Finding a given surface energy within films with (10-10) faces

Which of 10 films with (10-10) faces has a surface energy of 0.902 J/m², within 0.100 J/m²? The surface energy is calculated with PET-OMat-S in UPET, one candidate at a time.

The table lists the mean nearest-neighbour distance for each candidate, taken from earlier calculations.

| candidate | crystal structure | film | mean nearest-neighbour distance (Å) |
|---|---|---|---|
| Al2S3(10-10) | R-3c | 3.5 Å | 2.291 |
| RbC8(10-10) | P6/mmm | 12.9 Å | 1.618 |
| NiCu(10-10) | R-3m | 5.0 Å | 2.431 |
| TaC(10-10) | P6_3mc | 14.7 Å | 2.063 |
| ZrHf2C3(10-10) | P-3m1 | 8.6 Å | 2.189 |
| AlSb(10-10) | wurtzite | 15.1 Å | 2.672 |
| V2AlC(10-10) | P6_3/mmc | 12.6 Å | 2.176 |
| TaN(10-10) | P-62m | 16.5 Å | 2.088 |
| CoCuSn2(10-10) | P-3m1 | 13.8 Å | 2.556 |
| HfSi(10-10) | NiAs type | 6.5 Å | 2.668 |

Earlier results for films with (10-10) faces show that a larger mean nearest-neighbour distance mostly goes with a lower surface energy. This guides the choice.

Candidate one is TaN(10-10), at 2.122 J/m². Since the result lies above the target, CoCuSn2(10-10) comes next, with a larger mean nearest-neighbour distance of 2.556 Å. Its value is 0.929 J/m². This is the crystal the search was looking for.